Picking out one of the crystals that contain molybdenum by its transverse speed of sound

We're looking among 9 crystals that contain molybdenum for one with a transverse speed of sound of 4.0 km/s, to within 0.1 km/s. We work through them one by one, using PBEsol in GPAW.

From earlier calculations we already know the volume per atom for every candidate. The table lists them.

```
candidate         volume per atom (Å³)
WMoPb2O8 (I-4)                  14.677
TaMoC2 (P4/mmm)                 10.578
TiMoGe2 (P4mm)                  15.208
RuMoGe (P-6m2)                  14.287
NbMo3 (Cmmm)                    15.781
Cd6Mo (Fm-3m)                   20.706
TiMoSi2 (P-6m2)                 14.568
Na4WMoO8 (F-43m)                13.424
Ta3MoC4 (Pmmm)                  10.784
```

Looking at earlier results for crystals that contain molybdenum, we see that a larger volume per atom usually comes with a lower transverse speed of sound. That tells us where to look.

First up is RuMoGe: 3.1 km/s. This is too low. A crystal with a smaller volume per atom is next. This is Ta3MoC4, with a volume per atom of 10.784 Å³. It gives 4.0 km/s. So the search stops here: this crystal is the one, found after two runs.